The task is to find the pressure at which Sr2Al5Ga3 (P2) has a volume per atom of 19.97 Å³, within 0.06 Å³. Calculations with PBE+D3(BJ) in CP2K 2026.2 provide the answer. For this task, you pick your runs from 0, 1, 2, 3 and 4 GPa and from nothing else.

At 0 GPa, the first calculation yields 21.24 Å³. So far the result is too high. We know that pressure lowers the volume per atom. This tells us which side to search, and the next run uses 2 GPa, which gives 20.55 Å³. Drawing a straight line through the last two results puts the target near 3.7 GPa. The run at 4 GPa, the nearest setting, gives 19.95 Å³. This lies within the tolerance, so the search stops.

The following table gathers the runs described above, in the order in which they ran.

```
pressure (GPa)  volume per atom (Å³)
0                              21.24
2                              20.55
4                              19.95
```